Crystals that contain molybdenum with a given longitudinal speed of sound

Which of 10 crystals that contain molybdenum has a longitudinal speed of sound of 5.7 km/s, within 0.1 km/s? The longitudinal speed of sound is calculated with HSE06 in the unnamed code, one candidate at a time.

Known mean nearest-neighbour distance of the candidates, from earlier calculations:

| candidate | mean nearest-neighbour distance (Å) |
|---|---|
| AlMoO4 (Cmmm) | 1.891 |
| MoAs (NiAs type) | 2.536 |
| MoP2 (C2/m) | 2.372 |
| Ta3MoN4 (P-6m2) | 2.201 |
| VMoSi2Ge2 (Aem2) | 2.584 |
| NbMoSi4 (C2/m) | 2.621 |
| Nb5WMo4 (P4/mmm) | 2.773 |
| MoC (NiAs type) | 2.188 |
| WMoSiGe3 (Amm2) | 2.629 |
| Pt2WMo (P4/mmm) | 2.693 |

In earlier results for crystals that contain molybdenum, those whose mean nearest-neighbour distance is larger mostly have a lower longitudinal speed of sound. The selection follows this rule, restricted to crystals that contain molybdenum.

The first candidate is MoP2, with a longitudinal speed of sound of 7.9 km/s.

This is too high, so a crystal with a larger mean nearest-neighbour distance is next: Nb5WMo4, with 2.773 Å. It gives 5.7 km/s.

With this result the crystal meets the target of 5.7 km/s, after two runs in all.